Which of the crystals of space group Pmmm that contain sulfur has the wanted mean nearest-neighbour distance

Which of 9 crystals of space group Pmmm that contain sulfur has a mean nearest-neighbour distance of 2.7566 Å, within 0.0200 Å? The mean nearest-neighbour distance is calculated with PET-MAD-S 1.6 in UPET 0.3.1, one candidate at a time.

Below, each candidate is listed with its mean atomic mass, which is known beforehand.

| candidate | mean atomic mass (u) |
|---|---|
| Cd2Sn2Te3S | 110 |
| CdHg2SnS4 | 95 |
| Hg2Sn2Te3S | 132 |
| Sn4Se3S | 93 |
| Pb4Se3S | 137 |
| Na6CS | 23 |
| Ge4Se3S | 70 |
| CdZnS2 | 60 |
| In4SeSO4 | 63 |

The choice is guided by earlier results for crystals of space group Pmmm that contain sulfur, in which a higher mean atomic mass mostly comes with a larger mean nearest-neighbour distance.

1. Our first choice is Sn4Se3S, and its mean nearest-neighbour distance is 2.9716 Å.
2. Since the value is too high, we choose In4SeSO4, whose mean atomic mass is lower, at 63 u. Its result is 2.2540 Å.
3. Too low. A higher mean atomic mass should help, so the next candidate is Ge4Se3S, with a mean atomic mass of 70 u. It gives 2.7755 Å.

Since this result lies within the tolerance, this crystal is the one sought.